## Exercise: screening crystals of space group C2 by formation energy

The task is to find, among 11 crystals of space group C2, one whose formation energy is -2.0532 eV/atom to within 0.1000 eV/atom. Each candidate is calculated in turn with MACE-MPA-0 in MACE 0.3.16.

For each candidate, the mean nearest-neighbour distance is available from earlier calculations, as listed here.

```
candidate     mean nearest-neighbour distance (Å)
Ga2Cu2TeS3                                   2.36
Ti2SiGeO8                                    1.71
LuInSi2O7                                    1.74
Na3Al2AgB2S8                                 2.18
AlGaInSb2As                                  2.60
SiGe5Sn2Pb2                                  2.56
MgSi2SnO7                                    1.72
Si4Ge3CO16                                   1.60
TaNbAg2O6                                    2.01
CuAuSi4Sn4                                   2.57
AuPd5C2                                      2.10
```

Among crystals of space group C2, a larger mean nearest-neighbour distance mostly goes with a higher formation energy, according to earlier results. This helps us choose the next candidate.

For the first candidate, Si4Ge3CO16, we obtain a formation energy of -2.2532 eV/atom. We are below the target, so we move to Ti2SiGeO8, with a larger mean nearest-neighbour distance of 1.71 Å. Its result is -2.7630 eV/atom. For Ti2SiGeO8 the result moved the wrong way. The mean nearest-neighbour distance is a useful guide but not a complete one, so we continue. Since the value is too low, we look for a larger mean nearest-neighbour distance. TaNbAg2O6, at 2.01 Å, gives -2.0513 eV/atom. This is the crystal we were looking for, so the search ends after three runs.